I used PBE in Quantum ESPRESSO 7.5 to find which of 13 crystals that contain bismuth reaches a band gap of 2.2 eV. The tolerance was 0.1 eV, and each run covered one candidate.

Each candidate's volume per atom is known from earlier calculations, as follows:

```
candidate            volume per atom (Å³)
Ge2BiSbTe5 (Cm)                     33.38
Y2NbBiO7 (Imma)                     14.11
Pb2Bi (P6/mmm)                      31.92
YGa2BiO6 (R3)                       12.13
LaAl2BiO6 (P-3m1)                   13.53
Bi3SbPClO4 (Cm)                     19.18
CsMn2Bi2 (I4/mmm)                   33.66
Ba2NbBiO6 (P4/mmm)                  16.21
La2Al3BiO9 (Cmmm)                   10.99
Li2Cu4BiAsO8 (P4mm)                 12.56
LiBiO3 (R-3)                        13.05
Ca2TaBiO6 (P4/mmm)                  15.25
PbBi (P4/mmm)                       32.23
```

I went by a trend seen in earlier results for crystals that contain bismuth. Those with a larger volume per atom mostly have a smaller band gap. The first candidate is Ca2TaBiO6. Its band gap comes out as 0.0 eV. That is too low. So the next candidate has a smaller volume per atom: La2Al3BiO9, at 10.99 Å³. It gives 3.0 eV. A straight line through the last two results puts the target at a volume per atom of about 12.13 Å³. YGa2BiO6 comes nearest among those left, at 12.13 Å³. It gives 2.8 eV. The value is too high. Next came Y2NbBiO7, with a larger volume per atom of 14.11 Å³. That gives 2.1 eV. Y2NbBiO7 reaches 2.1 eV, close enough to 2.2 eV. It took four runs in total.